Among 14 crystals of four elements, we seek one whose mean nearest-neighbour distance is 2.83 Å within 0.03 Å, calculating candidates one by one with PBEsol in VASP. The mean atomic mass of each candidate is already known and listed below.

| candidate | structure | mean atomic mass (u) |
|---|---|---|
| AlGa2P2N | I-4m2 | 40.40 |
| NbRe2WP4 | Pmm2 | 96.63 |
| Hg2SnTeSe2 | Imm2 | 134.24 |
| LiScVS4 | P2/m | 33.01 |
| Hf3Nb3CN5 | P4mm | 74.69 |
| NaLaCo4O8 | F-43m | 37.54 |
| AuSbAsI | R3m | 130.14 |
| TaNbSiGe | Pmm2 | 93.64 |
| YAlGaN3 | P2_1 | 37.94 |
| Li2NbAuO4 | P-6m2 | 45.97 |
| Co2NiAuSn4 | P2/m | 106.05 |
| Y2Sc3AlN6 | Cm | 35.31 |
| TiNbSn2O6 | P4/mmm | 47.42 |
| KScHf2Se6 | Amm2 | 91.49 |

Within crystals of four elements, those with a higher mean atomic mass have mostly shown a larger mean nearest-neighbour distance in earlier results, and the selection follows this rule.

The search opens with Hf3Nb3CN5, at 2.20 Å.

This is too low, so a crystal with a higher mean atomic mass is next: Hg2SnTeSe2, with 134.24 u. It gives 2.86 Å.

This is the crystal that matches 2.83 Å, found after two runs.